Among 11 films that contain silicon, the one with a work function of 4.800 eV, within 0.040 eV, is sought. The work function is calculated with r2SCAN in the unnamed code for one candidate at a time. Earlier calculations provide the mean nearest-neighbour distance for each candidate. These values are collected below.

\begin{tabular}{lrrr}
\hline
candidate & crystal structure & film & mean nearest-neighbour distance (Å) \\
\hline
CoIrSiGe(100) & P2\_1 & 13.8 Å & 2.31 \\
RuSi(110) & CsCl type & 6.2 Å & 2.49 \\
ScZrHf2Si4(100) & – & 11 Å, Sc at the surface & 2.60 \\
Co2NiSi6(11-20) & P-3m1 & 3.8 Å & 2.27 \\
CuIr3Si2(100) & – & 8 Å, Cu at the surface & 2.41 \\
NiIrSi2(010) & Pmc2\_1 & 6.0 Å & 2.28 \\
Ru2SiGe(100) & P2\_1 & 19.2 Å & 2.42 \\
NiPdSi2(100) & Pmn2\_1 & 6.8 Å & 2.28 \\
HfTiSi2Ge2(110) & F222 & 8.6 Å & 2.53 \\
TiSiGe(010) & – & 9 Å, Ge at the surface & 2.53 \\
W2MoSi6(001) & C222 & 6.6 Å & 2.51 \\
\hline
\end{tabular}

Among films that contain silicon, earlier results show that the work function is mostly smaller where the mean nearest-neighbour distance is larger. The candidates are chosen with this in mind. For ScZrHf2Si4(100), the first candidate, the calculated work function is 3.546 eV. A smaller mean nearest-neighbour distance is sought in the next candidate because the last result lies below the target. This leads to NiIrSi2(010), with 2.28 Å, which gives 4.821 eV. The target is thereby met within the tolerance, and this crystal is taken as the one looked for.